# Tuning the density of Ti2ReWS8 (P-6m2) through the biaxial strain in the (0001) plane

Calculations with PBE+D3(BJ) in GPAW are used to find the biaxial strain in the (0001) plane at which Ti2ReWS8 (P-6m2) has a density of 5.75 g/cm³, to within 0.01 g/cm³. At settings other than -0.8, 0, +0.8 and +1.6 %, no runs could be done.

At 0 %, the first calculation gives 5.66 g/cm³.

Up to this point the value was too low. It is known that stretching a crystal usually lowers its density, so the search moved to −0.8 % and obtained 5.74 g/cm³. This is within the tolerance, so the search ended after two runs.